We look for the strain along [001] under uniaxial stress at which ZnCdHg2Te4 (Pmm2) has a mean nearest-neighbour distance of 2.7838 Å. A deviation of up to 0.0006 Å is accepted. The calculations use PBE in VASP 6.6.1. The available settings are limited to -2.4, -1.2, 0, +1.2 and +2.4 %.

We begin with a run at 0 %. This gives 2.7780 Å.

The last value was too low. It is known that stretching a crystal usually moves its atoms apart. We therefore try +2.4 %. With this setting the result is 2.7841 Å. This is within the tolerance of the target. The search stops here.